# Search for the biaxial strain in the (0001) plane at which BeO (wurtzite) reaches a target minimum direct gap

For BeO (wurtzite), the biaxial strain in the (0001) plane is varied until the minimum direct gap comes within 0.04 eV of 9.89 eV, with each setting calculated in VASP 6.6.1 at the G0W0@PBE level. The crystal structures used here had been relaxed beforehand with PBE. Only the settings 0, +1.2, +2.4 and +3.6 % are available for runs.

Starting at 0 %, the first result is 10.15 eV.

With the first run made at a limit of the range and its value too high, settings on only one side are left for consideration. +1.2 % is selected next. The result is 9.87 eV.

This result is accepted as within the tolerance, and the search is concluded.

Interpolating between the calculated points, the setting for exactly 9.89 eV is estimated to be about +1.11 %.